Adjusting biaxial strain in the (001) plane to reach a set volume per atom for Ni2SiGe (Pmc2_1)

This report covers a search for the biaxial strain in the (001) plane that gives Ni2SiGe (Pmc2_1) a volume per atom of 13.10 Å³ within 0.04 Å³, based on PBE+rVV10L calculations in VASP 6.6.1. Runs can only be made at the following settings: -3, -1.5, 0, +1.5 and +3 %.

Run 1 at 0 %: 12.89 Å³. The result so far is too low, and stretching a crystal usually gives it more volume. On that basis the search continues with +1.5 %, which returns 13.11 Å³. This agrees with the target within tolerance, which ends the search.